At which strain along a shortest lattice vector under uniaxial stress does the minimum optical phonon frequency of CdF2 (single layer) come to 229 cm⁻¹, within a tolerance of 2 cm⁻¹? Calculations with RPBE, carried out in SIESTA, are used to answer this. Runs were possible at 0, +0.8, +1.6 and +3.2 % only, and the discussion below is confined to these settings.

The first calculation, at 0 %, gives 243 cm⁻¹.
With the initial run placed at the end of the range and its result lying above the target, every remaining candidate setting lies on a single side. Of these, +0.8 % is taken next, and it gives 239 cm⁻¹.
From the last two runs, a linear estimate gives about +2.80 %. Of the available settings, +3.2 % lies closest, and it yields 210 cm⁻¹.
Linear estimation from the two latest runs suggests a setting of about +1.63 %. The nearest available choice, +1.6 %, is calculated next and yields 228 cm⁻¹.
The deviation from the target is within the tolerance. The search is accordingly complete after four runs.